CdSe (zinc blende): finding the pressure that gives the wanted change in volume per atom

The question is at what pressure the change in volume per atom of CdSe (zinc blende) reaches −8.6 %, to within 0.4 %. It is answered by calculations with PET-OMAD-S in UPET. Runs can only be done at 2, 4, 6 and 8 GPa. Nothing in between is available.

A first calculation at 8 GPa comes out at −11.1 %. Value too low on the first run, at the limit of the range. With only one side left to try, 4 GPa is the obvious next step. It returns −6.4 %.

By a linear estimate the target sits at about 5.9 GPa, so the next run is at the nearest available setting, 6 GPa. Result: −8.9 %. This meets the target of −8.6 % to within the tolerance, and the search ends.

Full list of runs, earliest at the top:

| pressure (GPa) | change in volume (%) |
|---|---|
| 8 | −11.1 |
| 4 | −6.4 |
| 6 | −8.9 |